### A search of crystals of space group P6_3mc for a chosen band gap

The aim is to identify, among 8 crystals of space group P6_3mc, a crystal with a band gap of 0.766 eV within 0.090 eV, calculating the band gap of one candidate after another with PBE+D4 in CP2K 2026.2.

For each candidate the mean nearest-neighbour distance is already known from earlier calculations, and these values are collected in the following table.

| candidate | mean nearest-neighbour distance (Å) |
|---|---|
| GaInTe2 | 2.70 |
| GaSe | 2.46 |
| CaIn2BiP | 2.83 |
| AlGa2Sb3 | 2.66 |
| SiC | 1.88 |
| CaIn2AsP | 2.72 |
| AlPO4 | 1.57 |
| GaInSe2 | 2.58 |

Earlier results for crystals of space group P6_3mc show that those with a larger mean nearest-neighbour distance mostly have a smaller band gap, and this guides the choice of candidates.

1. First to be calculated is AlPO4, which comes out at 5.598 eV.
2. That is too high, so a crystal with a larger mean nearest-neighbour distance is chosen next: GaInTe2, whose mean nearest-neighbour distance is 2.70 Å. It gives 0.148 eV.
3. The last two results, taken on a straight line, point to a mean nearest-neighbour distance of about 2.57 Å, so GaInSe2 is chosen, whose mean nearest-neighbour distance of 2.58 Å is closest among those left. It gives 0.367 eV.
4. A straight line through the last two results puts the target at a mean nearest-neighbour distance of about 2.36 Å. Of the candidates left, GaSe comes nearest, at 2.46 Å, and gives 0.757 eV.

The value is close enough to the target of 0.766 eV, so the search ends with this crystal.